This search goes through 8 crystals that contain gallium looking for an effective hole mass of 0.095 mₑ (tolerance 0.020 mₑ). Each candidate is calculated on its own, using optB88-vdW in CP2K 2026.2. Structures come from an earlier relaxation with PBEsol. The table below gives the band gap of each candidate, taken from earlier calculations.

```
candidate,band gap (eV)
Li2AlGaTe4 (I-4),1.848
Al2GaInBN5 (R3m),1.140
Al2GaAs3 (Imm2),1.365
AlGa4As3P2 (R3m),0.809
Al6GaBN8 (Pm),3.891
GaAlAs2 (P-4m2),1.036
LiGaTe2 (I-42d),1.677
Ga5As4P (R3m),0.528
```

Earlier results for crystals that contain gallium show that those with a larger band gap mostly have a larger effective hole mass, which helps pick the next candidate. Starting with AlGa4As3P2: 0.153 mₑ. Too high, so we chose Ga5As4P, with a smaller band gap of 0.528 eV. It gives 0.086 mₑ. That settles it: this is the crystal we were looking for.